## Which of the crystals of space group P3m1 meets the band gap requirement

Which of 10 crystals of space group P3m1 has a band gap of 0.42 eV, within 0.10 eV? To answer this, the band gap is calculated with PBE in CP2K for one candidate after another. The calculations were performed on crystal structures previously relaxed with LDA.

The following table gives the mean atomic mass of every candidate. These values are known beforehand.

| candidate | mean atomic mass (u) |
|---|---|
| AlGa2N3 | 34.74 |
| ZrNbN2 | 53.04 |
| Hg8Te4SeS3 | 143.14 |
| YAlO3 | 32.78 |
| WMo3N4 | 65.96 |
| MgZn5Se6 | 68.75 |
| AlGa2Sb3 | 88.62 |
| SiGe | 50.36 |
| In6As5P | 91.21 |
| LaAlO3 | 42.78 |

For crystals of space group P3m1, earlier results indicate that the band gap is mostly smaller where the mean atomic mass is higher. The choice of candidates follows this trend.

A first calculation for MgZn5Se6 gives a band gap of 1.55 eV.

This is too high, so the next candidate has a higher mean atomic mass: In6As5P, whose mean atomic mass is 91.21 u. It gives 0.00 eV.

A linear estimate puts the target at a mean atomic mass of about 85.12 u. Of the remaining crystals, AlGa2Sb3 comes closest with 88.62 u, and its calculation gives 0.33 eV.

This meets the target: AlGa2Sb3 gives 0.33 eV. In total, three runs were needed.